**Search for the share of Si replaced by C that gives Si (I4/mmm) a target maximum zone-centre vibration frequency**

Sought: the share of Si replaced by C at which the maximum zone-centre vibration frequency of Si (I4/mmm) reaches 1305.6 cm⁻¹, within 40.0 cm⁻¹. This is answered by calculations with PET-OMat-S in UPET 0.3.1. The available settings are limited to 0, 25, 50, 75 and 100 %.

At 75 %, the first result is 1050.4 cm⁻¹. The result falls short of the target. To learn the direction, a second run is made at 25 %. It gives 691.0 cm⁻¹.

The direction was wrong. A run on the other side, at 100 %, gives 1322.5 cm⁻¹. This result lies within the tolerance, so no further runs are needed. Total: three runs. Exactly 1305.6 cm⁻¹ would be expected at about 98.4 %, interpolating between runs.